## Screening crystals of space group P2_1/m for a target minimum optical phonon frequency

Which of 14 crystals of space group P2_1/m has a minimum optical phonon frequency of 129.6 cm⁻¹, to within 4.0 cm⁻¹? To answer this, candidates are calculated one after another with PET-OMat-S, using UPET.

The candidates and their bulk moduli, as known from earlier calculations, are summarised below.

\begin{tabular}{lr}
\hline
candidate & bulk modulus (GPa) \\
\hline
VPt2Si & 139.8 \\
ZrHfNiP & 156.0 \\
CdSn2Te2Se & 34.9 \\
TiVCo2Si2 & 187.8 \\
AlCo2Ni & 159.7 \\
SiGeSnN4 & 164.7 \\
TiNbCo2Si2 & 190.2 \\
ZrTaSi2 & 167.4 \\
TiTaCo2Si2 & 197.1 \\
Ti2CoNiSi2 & 168.6 \\
ZrNbSi2 & 160.3 \\
Al3CoNi2 & 161.0 \\
HfNiSiGe & 127.8 \\
PdPtSi2 & 157.1 \\
\hline
\end{tabular}

For crystals of space group P2_1/m, a higher bulk modulus has mostly been accompanied by a higher minimum optical phonon frequency in earlier results. This relation is used to direct the search.

The first candidate is HfNiSiGe, whose minimum optical phonon frequency comes out as 70.6 cm⁻¹. Since the value falls short of the target, the next candidate was chosen with a higher bulk modulus. This is TiNbCo2Si2, at 190.2 GPa, and the result was 134.7 cm⁻¹. From a linear estimate through the last two points, a bulk modulus of about 185.2 GPa is expected to meet the target. TiVCo2Si2, with 187.8 GPa, lies closest, and it gave 134.8 cm⁻¹. Contrary to the guiding tendency, TiVCo2Si2 led away from the target, which suggests that factors other than bulk modulus play a part. Further candidates are examined below. Because the result is too high, a candidate with a lower bulk modulus followed, namely Ti2CoNiSi2 with 168.6 GPa. The calculated value is 129.7 cm⁻¹. This identifies the crystal sought, and no further candidates need to be examined.